Finding the biaxial strain in the (001) plane that gives HfSiO4 (F-43m) a chosen volume per atom

Which biaxial strain in the (001) plane gives HfSiO4 (F-43m) a volume per atom of 22.89 Å³, within 0.01 Å³? We find out by calculation with PBEsol in SIESTA. Only the settings -2.4, -1.6, -0.8 and 0 % are open to us.

The starting point is 0 %. There the value is 23.07 Å³. So far the value is too high. We know that stretching a crystal usually gives it more volume. The search therefore moves to -1.6 %. The result is 22.89 Å³. This falls within the tolerance. No further runs are needed.